Target: a formation energy of −1.796 eV/atom, within 0.100 eV/atom. Candidates: 14 crystals that contain indium. Method: SevenNet-0+D3(BJ) in SevenNet 0.13.0, one candidate at a time. Below is the mean nearest-neighbour distance for each candidate. These values come from earlier calculations.

| candidate | mean nearest-neighbour distance (Å) |
|---|---|
| Sc5InN6 (C2/m) | 2.23 |
| AlGaIn2O6 (R-3) | 1.97 |
| In2HgTe4 (I-4) | 2.83 |
| Al2In4AsPN4 (Cm) | 2.09 |
| In4Te3S3 (P1) | 2.55 |
| Y2GaInO6 (P-6m2) | 2.07 |
| AlInCu2O4 (C2/m) | 1.90 |
| In2Pb2O5 (Ima2) | 2.18 |
| AlGaIn2Sb4 (R3m) | 2.72 |
| InHO (Fddd) | 2.03 |
| LaInO3 (R-3c) | 2.20 |
| LiInF4 (Pbcn) | 2.02 |
| YSc3Al4In4N12 (P3m1) | 2.17 |
| ScAlIn2O6 (C2/m) | 1.97 |

Earlier results for crystals that contain indium show that those with a larger mean nearest-neighbour distance mostly have a higher formation energy. This guides the choice.

First we calculate LaInO3. The formation energy is −2.596 eV/atom.

This is too low. So a crystal with a larger mean nearest-neighbour distance is next: Sc5InN6, with 2.23 Å. It gives −1.769 eV/atom.

This is the crystal the search looked for.